# Finding the biaxial strain in the (11-20) plane that gives Al2O3 (R-3c) a chosen band gap

For Al2O3 (R-3c), the biaxial strain in the (11-20) plane is sought at which the band gap comes to 8.11 eV (within 0.02 eV). The runs use HSE06 in the unnamed code. Relaxation of the structures was done first, with r2SCAN. Runs are possible only at the following settings: -0.75, 0, +0.75 and +1.5 %.

The first run, at +1.5 %, gives 7.77 eV. With the first run at the edge of the range already too low, the remaining candidates all lie on one side. The next is 0 %, with 8.10 eV. The target 8.11 eV is met within the tolerance, and the search ends.